The task is to find the share of Sc replaced by Hf at which Sc2AlGa (Cmmm) has a lattice parameter a of 6.004 Å, within 0.008 Å. For this, calculations are made with MACE-MPA-0 in MACE. Calculations can be run only at the following settings: 0, 25, 50, 75 and 100 %.

A value of 5.981 Å is found in the first run, which is made at 100 %.

The first run was made at an end of the range, and the value obtained was too low. Only the settings on one side therefore remain, so 75 % is tried next. It gives 6.002 Å. This is within the tolerance, so the search is complete.